## A search for a given substitution energy among bismuth-doped crystals

Which of 13 bismuth-doped crystals has a substitution energy of 4.786 eV, within 0.200 eV? The substitution energy is calculated with PET-OMAD-S in UPET 0.3.1, one candidate at a time. For each candidate, the distance to the site's neighbours was obtained in earlier calculations. The values are collected here.

| candidate | crystal structure | defect | mean distance to neighbours (Å) |
|---|---|---|---|
| Zr4HfN4 | I4/m | Bi-doped, cell of 36 atoms | 2.445 |
| TiTaCN | R3m | Bi-doped, cell of 52 atoms | 2.324 |
| Si3GeSn | Cm | Bi-doped, cell of 30 atoms | 2.682 |
| CdCu2GeTe4 | I-42m | Bi-doped, cell of 32 atoms | 2.692 |
| PdTe2 | Pa-3 | Bi-doped, cell of 24 atoms | 2.830 |
| Si3Ge6Sn | R3m | Bi-doped, cell of 30 atoms | 2.721 |
| NiCuAgSn | F-43m | Bi-doped, cell of 32 atoms | 2.740 |
| Cu3Sn | P6_3/mmc | Bi-doped, cell of 24 atoms | 2.823 |
| Si3Sn | P2_1/m | Bi-doped, cell of 32 atoms | 2.726 |
| WMoN2 | Pmm2 | Bi-doped, cell of 32 atoms | 2.412 |
| W3Si5Ge | Fmm2 | Bi-doped, cell of 27 atoms | 2.746 |
| CuInS2 | I-42d | Bi-doped, cell of 32 atoms | 2.784 |
| Cu4SeO | P-43m | Bi-doped, cell of 24 atoms | 2.539 |

The choice is guided by earlier results for bismuth-doped crystals, where a lower substitution energy is mostly found together with a larger distance to the site's neighbours.

The first candidate is Bi-doped NiCuAgSn, with a substitution energy of 0.942 eV. The result is too low, so the search moves to a smaller distance to the site's neighbours. For Bi-doped Zr4HfN4, with 2.445 Å, the value is 4.759 eV. Bi-doped Zr4HfN4 meets the target of 4.786 eV with 4.759 eV, after two runs.